Here the question is at what share of Zn replaced by Mg the density of Zn3Cd3Se2S4 (P3m1) comes to 4.37 g/cm³ within 0.05 g/cm³, and it is answered by PBE calculations run in the unnamed plane-wave code. At 0, 33.3, 66.7 and 100 %, and at no other setting, runs could be performed.

A value of 4.69 g/cm³ is obtained in the first run, at 0 %. At the outermost setting the value already exceeded the target, which leaves settings on one side only. Of these, 66.7 % is run next, with a result of 4.04 g/cm³. From a straight line through the two most recent results, the target should be met at roughly 33 %. At 33.3 %, the nearest available setting, the result is 4.35 g/cm³. That is close enough to 4.37 g/cm³, and the search concludes after three runs.